This search runs through 11 crystals of three elements one by one. It stops at a mean nearest-neighbour distance of 2.48 Å, within 0.03 Å. All calculations use PET-MAD-S 1.6 in UPET. For every candidate, the mean atomic mass is already known:

```
candidate	structure	mean atomic mass (u)
Hg5Te4Se	I-4	159.2
GaIn4P5	R3m	68.4
GaAuTe2	I-42d	130.5
BaTiF6	P2/m	37.4
Be3Te2S	Cc	52.4
In4P3N	R3m	70.8
CdSnS2	R3m	73.8
Na2MoO4	spinel	29.4
CaNi2Ge2	I4/mmm	60.5
Ga4SbP3	P-43m	61.7
BaSeO3	P2_1/m	52.9
```

Earlier results for crystals of three elements show a trend. Those with a higher mean atomic mass mostly have a larger mean nearest-neighbour distance. This guides the choice.

The first candidate is BaSeO3. Its mean nearest-neighbour distance comes out at 1.92 Å. The value lies below the target. A candidate with a higher mean atomic mass is needed. GaAuTe2, at 130.5 u, gives 2.67 Å. The value lies above the target. A candidate with a lower mean atomic mass is needed. CdSnS2, at 73.8 u, gives 2.59 Å. The result is too high. Next is CaNi2Ge2, with a lower mean atomic mass (60.5 u). It gives 2.50 Å. This crystal meets the target of 2.48 Å. The search stops.